The question is which of 11 single layers has an electron affinity of 5.49 eV, within 0.07 eV. I calculated the electron affinity with PBEsol+SOC in GPAW 26.7.0, one candidate at a time. Structural relaxation was done separately, with PBE, before any of these values were calculated. For each candidate, the band gap is already available from earlier calculations:

```
candidate,band gap (eV)
ZrSe2,0.3
Zr2Se3S,0.4
HfO2,3.5
WSe2,1.2
Zr2SeS3,0.7
WS2,0.0
ZrSeS,0.4
HfTiSe2S2,0.0
MoSe2,1.3
TeO2,2.4
ZrS2,1.1
```

Earlier results for single layers show that a larger band gap mostly goes with a smaller electron affinity, so that's a useful guide for picking the next candidate.

Zr2Se3S comes first, at 5.30 eV. That's too low, so next is a crystal with a smaller band gap: ZrSe2, at 0.3 eV. It gives 5.21 eV. ZrSe2 went in the opposite direction to what the band gap suggested, so the band gap is only a rough guide. Since the result is below the target, I picked a crystal with a smaller band gap, WS2 with 0.0 eV, and got 5.49 eV. It's within the tolerance, so this is the one. Total: three runs.